Adjusting the biaxial strain in the (0001) plane to set the minimum direct gap of GaInS3 (R32)

Using GPAW with PBEsol, we search for the biaxial strain in the (0001) plane at which the minimum direct gap of GaInS3 (R32) comes to 0.503 eV within 0.007 eV. Runs can be carried out at -0.8, 0, +0.8 and +1.6 % but not in between or beyond these settings.

We start at 0 %, which gives 0.611 eV. The result lies above the target. To learn which way to go, we add a run at +0.8 %, which gives 0.562 eV. From a linear estimate based on the last two runs, the target lies at about +1.76 %. Running at +1.6 %, the nearest available setting, yields 0.499 eV. That is within the tolerance, so the search stops here.